# CrMoN2 (P-3m1): mean nearest-neighbour distance controlled by biaxial strain in the (0001) plane

A series of PET-OMat-S calculations with UPET was used to identify the biaxial strain in the (0001) plane at which the mean nearest-neighbour distance of CrMoN2 (P-3m1) comes to 2.077 Å, within 0.002 Å. Calculations are available only at the following settings: -1.2, 0, +1.2 and +2.4 %.

The first setting, 0 %, gives a value of 2.082 Å.

It is known that stretching a crystal usually moves its atoms apart. As the value so far was too high, the search moved to −1.2 %, where the result was 2.074 Å.

Neither −1.2 % nor 0 %, although adjacent and bracketing the target of 2.077 Å, yields a result within the tolerance. The closest is obtained with −1.2 %, at 2.074 Å. A linear estimate between the two results gives about −0.7 % for the point at which the target would be met.